# Finding the biaxial strain in the (010) plane that sets the density of W2MoO9 (Cmmm)

Question: at which biaxial strain in the (010) plane does the density of W2MoO9 (Cmmm) reach 5.580 g/cm³, within 0.010 g/cm³? We answer this with PBE calculations in VASP. Runs are only possible at -1, 0, +1 and +2 %.

At +1 %, the first calculation gives 5.389 g/cm³. The search stands at a value that is too low. It is known that stretching a crystal usually lowers its density. Following that, the next setting is -1 %. It gives 5.573 g/cm³. This value is close enough to the target of 5.580 g/cm³. The search took two runs.